# Controlling the mean nearest-neighbour distance of Cd4As2S (P3m1) with the biaxial strain in the (0001) plane: a worked exercise

Problem: at which biaxial strain in the (0001) plane does the mean nearest-neighbour distance of Cd4As2S (P3m1) reach 2.5048 Å, within 0.0010 Å? We answer this with calculations using PBEsol in the unnamed code. The calculations are limited to the settings -3, -2, -1 and 0 %.

Step 1: run at 0 %. The value is 2.5141 Å. The value so far is too high. We know that stretching a crystal usually moves its atoms apart. This tells us which side to search. The next setting is −1 %, and it gives 2.5050 Å. The result agrees with the target 2.5048 Å within the tolerance. We stop after two runs.